### Selecting from crystals that contain cadmium by their Young's modulus

Using Stillinger-Weber in LAMMPS, we calculate the Young's modulus of 13 crystals that contain cadmium one at a time until one comes to 48.3 GPa, within 2.0 GPa. For each candidate, the mean nearest-neighbour distance is available from previous calculations and is listed below.

```
candidate	mean nearest-neighbour distance (Å)
Zn3CdTeSe3 (Pmm2)	2.5148
Zn5Cd2S7 (R3m)	2.3585
CdHg4Te5 (R3m)	2.7978
Cd4Hg4Te7Se (P3m1)	2.7459
Zn3Cd3Te5Se (P3m1)	2.6540
Cd3HgTe3Se (Cm)	2.7166
Zn5Cd3S8 (Pm)	2.3744
Cd2HgTe2S (P3m1)	2.6606
Cd5HgTe5S (Cm)	2.7090
Zn3CdTe3Se (Pmm2)	2.5747
Zn4CdTe4Se (Imm2)	2.5877
Cd3Hg2Te3S2 (Cm)	2.6315
Cd4HgTe5 (P3m1)	2.8029
```

Previous results for crystals that contain cadmium point to a simple trend, in which those with a larger mean nearest-neighbour distance mostly have a lower Young's modulus. The choice of candidates follows this trend. The first candidate is Zn3CdTeSe3, and its Young's modulus comes out as 79.8 GPa. Too high, so we move to a larger mean nearest-neighbour distance and try CdHg4Te5 (2.7978 Å). Its result is 41.3 GPa. From the last two results, a straight line reaches the target at a mean nearest-neighbour distance of about 2.7463 Å. We take Cd4Hg4Te7Se (2.7459 Å), the nearest remaining candidate, and get 47.2 GPa. So this is the crystal in question, and no further candidates need to be checked.